## Progress on finding a wanted band gap among crystals of space group P3m1 that contain sulfur

Among 10 crystals of space group P3m1 that contain sulfur, we look for a band gap of 0.592 eV within 0.070 eV, running PBEsol calculations in FLEUR MaX-R8.1 for one candidate at a time. We relax the crystal structures with r2SCAN before these calculations. The table below lists the mean atomic mass of each candidate, which is already known.

\begin{tabular}{lr}
\hline
candidate & mean atomic mass (u) \\
\hline
La2HSeSF & 68.14 \\
LiScS2 & 29.00 \\
Mg4Se3S & 45.77 \\
Cd4Se3S & 89.83 \\
Cd3Hg3SeS5 & 98.19 \\
MgZn2CdS4 & 49.46 \\
MgGeSnS3 & 51.97 \\
ZnHgTeS & 106.41 \\
LiSbS2 & 48.21 \\
ZnCd2S3 & 64.40 \\
\hline
\end{tabular}

Among crystals of space group P3m1 that contain sulfur, a higher mean atomic mass mostly goes with a smaller band gap, according to earlier results. The search uses this to pick candidates.

1. The first candidate is Mg4Se3S, and its band gap comes out at 2.647 eV.
2. We are above the target and move to a higher mean atomic mass: ZnHgTeS, at 106.41 u, yields 0.000 eV.
3. By linear estimate from the last two results, the target lies near a mean atomic mass of 92.85 u. The closest remaining candidate, Cd4Se3S at 89.83 u, gives 0.528 eV.

Cd4Se3S meets the target with 0.528 eV, after three runs.